Among 11 cadmium-doped crystals, which reaches a substitution energy of 0.74 eV to within 0.10 eV? Unnamed-code calculations with r2SCAN, one candidate at a time, will tell. Previous calculations provide the distance to the site's neighbours for each candidate, shown in the table.

\begin{tabular}{lrrr}
\hline
candidate & crystal structure & defect & mean distance to neighbours (Å) \\
\hline
MoP2 & Cmc2\_1 & Cd-doped, cell of 36 atoms & 2.663 \\
PtN2 & Pa-3 & Cd-doped, cell of 48 atoms & 2.207 \\
CuPd & CsCl type & Cd-doped, cell of 32 atoms & 2.670 \\
ThAl2Au2 & P4/nmm & Cd-doped, cell of 30 atoms & 2.670 \\
Lu3GaO6 & R-3 & Cd-doped, cell of 40 atoms & 2.198 \\
PbTiO3 & P4mm & Cd-doped, cell of 40 atoms & 2.213 \\
MgZnSiGeO6 & R3 & Cd-doped, cell of 40 atoms & 2.235 \\
Sc4In3N7 & C2/m & Cd-doped, cell of 28 atoms & 2.385 \\
Ti2Al2NiCu2Ir & P-4m2 & Cd-doped, cell of 32 atoms & 2.672 \\
Ba2In2O5 & Ima2 & Cd-doped, cell of 36 atoms & 2.284 \\
Sc6In2CN & Fm-3m & Cd-doped, cell of 40 atoms & 3.166 \\
\hline
\end{tabular}

Among cadmium-doped crystals, a larger distance to the site's neighbours has mostly gone with a lower substitution energy in earlier results, and the search uses this.

The first candidate is Cd-doped Ba2In2O5, with a substitution energy of 2.68 eV. Above the target. Next is Cd-doped Sc4In3N7, whose distance to the site's neighbours is larger at 2.385 Å, with a result of 1.88 eV. Since that is too high, Cd-doped MoP2, with a larger distance to the site's neighbours of 2.663 Å, is next. Result: 4.29 eV. Against the rule of thumb, the value for Cd-doped MoP2 is further from the target. The distance to the site's neighbours is clearly not the whole story. Since that is too high, Cd-doped Sc6In2CN, with a larger distance to the site's neighbours of 3.166 Å, is next. Result: 0.79 eV. The crystal fits the target 0.74 eV. The search is finished.